**Al2Ga3InN6 (R3): finding the right biaxial strain in the (11-20) plane for a target volume per atom**

Here's the question. At what biaxial strain in the (11-20) plane does the volume per atom of Al2Ga3InN6 (R3) reach 11.497 Å³, within 0.020 Å³? We answer it with PBEsol calculations in VASP. We can't pick any setting we like. We can run at -3, -2, -1 and 0 %, and only there.

We start at 0 %. That gives 11.653 Å³.

Our value is too high. Because stretching a crystal usually gives it more volume, the next step is -1 %. It gives 11.500 Å³.

Close enough to 11.497 Å³. We can stop.